## Locating a crystal with a given minimum direct gap among crystals that contain gallium

We search 16 crystals that contain gallium for a minimum direct gap of 3.34 eV, with a tolerance of 0.10 eV, calculating one candidate at a time with HSE06 in VASP. The crystal structures had been relaxed with r2SCAN before these calculations were carried out. The following table gives the known mean atomic mass for each candidate.

```
candidate      structure  mean atomic mass (u)
Ga7Sb2P5             R3m                    63
Al3GaIn2N6          P3m1                    39
Ga2CuAsS2          I-4m2                    57
HfGa4Si2GeO14         Cm                    37
AlGaIn2N4             Cm                    48
AlGaCu2Se2S2          C2                    56
GaAl3N4             Pmm2                    26
Ga3AlAs4            P3m1                    67
Al2GaInSb4            Cm                    91
Ga2CuSbS2          I-4m2                    65
YGaIn2N4              Pm                    56
Ga5BN6                R3                    37
Ga2InSbAs2          Imm2                    88
GaSb            P4_2/mnm                    96
YV2GaO8              I-4                    32
AlGa4Sb2As3          R3m                    77
```

Among crystals that contain gallium, a higher mean atomic mass has mostly gone with a smaller minimum direct gap in earlier results. This helps us decide which candidate to try. We start with AlGa4Sb2As3. Its minimum direct gap is calculated to be 0.32 eV. The result is below the target, so we move to a crystal with a lower mean atomic mass. We choose YV2GaO8 (32 u), which gives 3.38 eV. That is within the tolerance, so the search ends here after two runs.